Searching crystals of space group P-6m2 for a target bulk modulus

We want to find, among 9 crystals of space group P-6m2, one with a bulk modulus of 52.1 GPa give or take 5.0 GPa. Each candidate is calculated in turn using MACE with MACE-MPA-0.

For reference, the candidates and their volumes per atom from earlier calculations are:

\begin{tabular}{lr}
\hline
candidate & volume per atom (Å³) \\
\hline
TaVB2 & 13.3 \\
InAgPb2 & 29.5 \\
Mn3Cu3Sn2 & 15.0 \\
MnZnSe2 & 23.7 \\
Ag3Au3Sn2 & 19.6 \\
LiZn7 & 14.7 \\
Cu3Au3Sn2 & 17.5 \\
WMo2N3 & 9.9 \\
Al2Ni3Cu & 11.9 \\
\hline
\end{tabular}

The search draws on a trend seen in earlier results for crystals of space group P-6m2: a larger volume per atom mostly comes with a lower bulk modulus.

To begin, we calculate Cu3Au3Sn2 and obtain 88.7 GPa.

We need to come down, so we try Ag3Au3Sn2, whose volume per atom of 19.6 Å³ is larger. The calculation gives 74.6 GPa.

Going by a straight line through the last two points, the target should sit at a volume per atom of about 23.0 Å³. The best match still available is MnZnSe2, with 23.7 Å³. Its result is 51.0 GPa.

MnZnSe2 comes out at 51.0 GPa, close enough to 52.1 GPa. That completes the search in three runs.